The task is to find which of 11 crystals of three elements has a band gap of 0.64 eV, within 0.10 eV. For this, the band gap of one candidate after another is calculated with LDA, using PySCF 2.15.1. The crystal structures used here had been relaxed beforehand with a different method, PBEsol.

The mean atomic mass of each candidate is already known and is listed in the following table.

```
candidate         structure  mean atomic mass (u)
CsSnBr3    cubic perovskite                 98.27
TiNiGe         half-Heusler                 59.73
EuZnSb             P6_3/mmc                113.03
FeTeS                Pmn2_1                 71.83
Al3AsP2                P3m1                 36.30
YAlN2                 P-4m2                 35.98
BaLiBi             P6_3/mmc                117.75
LiMgN          half-Heusler                 15.08
NbVN2                P4/mmm                 42.97
CaHF           half-Heusler                 20.03
Ge2Sb2Te5                Cm                114.09
```

From earlier results it is known that, for crystals of three elements, the band gap is mostly smaller when the mean atomic mass is higher. This rule, which is limited to crystals of three elements, is followed here. A value of 0.38 eV is obtained for BaLiBi, the first candidate. A lower mean atomic mass should bring the value up, so Ge2Sb2Te5 is chosen, with 114.09 u. Its result is 0.00 eV. For Ge2Sb2Te5, the result moved away from the target rather than towards it. It can be seen that mean atomic mass is not the only thing that matters. The search is therefore carried on. A lower mean atomic mass should bring the value up, so CsSnBr3 is chosen, with 98.27 u. Its result is 0.37 eV. This result is too low, so a crystal with a lower mean atomic mass is chosen next: FeTeS, whose mean atomic mass is 71.83 u. It gives 0.31 eV. The result for FeTeS has moved away from the target, against the rule of thumb. So mean atomic mass is not all that counts, and the search is continued. A lower mean atomic mass should bring the value up, so TiNiGe is chosen, with 59.73 u. Its result is 0.67 eV. The target, 0.64 eV, is met within the tolerance, so the search ends with this crystal after five runs.